At what pressure does GaBAs2 (R3m) have a minimum direct gap of 0.41 eV, to within 0.02 eV? I find out with calculations in GPAW, using r2SCAN. Before these calculations I relaxed the crystal structures with a different method, PBE. I can only run calculations at the following settings: 0, 3, 6 and 12 GPa.

The run at 12 GPa comes first and gives 0.76 eV. I began at an extreme setting, and the value came out too high. That leaves the settings on a single side, and of these I take 6 GPa next. The result is 0.61 eV.

The linear estimate through the last two points is −2.0 GPa. Taking the nearest available setting, 0 GPa, I obtain 0.41 eV. The result falls inside the tolerance, and I stop the search at this point.

The following table collects the runs I have described, kept in the order I ran them.

| pressure (GPa) | minimum direct gap (eV) |
|---|---|
| 12 | 0.76 |
| 6 | 0.61 |
| 0 | 0.41 |